Using HSE06@PBE in GPAW, I search for the biaxial strain in the (001) plane that gives ZrO2 (P2_1/c) a band gap of 5.884 eV, with a tolerance of 0.020 eV. For the structures, I used the result of a relaxation with PBEsol done before these runs. Calculations can be run at -4.5, -3, -1.5 and 0 %, but not at values in between or beyond these.

The first run, at 0 %, gives 5.583 eV. Run one was made at the extreme setting and fell short of the target. With the remaining settings all on one side, -1.5 % came next. Its result was 5.654 eV.

Moving the same way again, I run at -3 %, since the last step did not go far enough. The result is 5.892 eV. The value is within the tolerance, which completes the search in three runs. By interpolation between runs, the setting for exactly 5.884 eV is about -2.95 %.